Calculations with PBE in VASP determine at which strain along [110] under uniaxial stress the minimum optical phonon frequency of ZrSiO4 (I4_1/amd) reaches 130.92 cm⁻¹, to within 0.50 cm⁻¹. No setting other than -4.5, -3, -1.5 and 0 % can be run.

The first run, at 0 %, gives 137.58 cm⁻¹. An extreme setting was tried first and returned a value above the target. The search continues on the one side left, with -1.5 %, which gives 133.09 cm⁻¹. The last step went the right way but not far enough. The next run, further on at -3 %, gives 130.93 cm⁻¹. This is within the tolerance, so the search ends.